This section follows a search for the biaxial strain in the (0001) plane that gives Zn2CdHgS4 (P3m1) a density of 5.203 g/cm³, within 0.010 g/cm³, the density being calculated with r2SCAN in VASP 6.6.1. Runs are possible at no settings other than -2, -1, 0, +1 and +2 %, so the question can be answered only to within the spacing of this set.

We begin at +2 %, where the calculation gives 5.137 g/cm³. It is known that stretching a crystal usually lowers its density. With the current value too low, this fixes the side on which the search must continue, and the run with +1 % returned 5.200 g/cm³. This meets the target 5.203 g/cm³ within the tolerance, which concludes the search after two runs.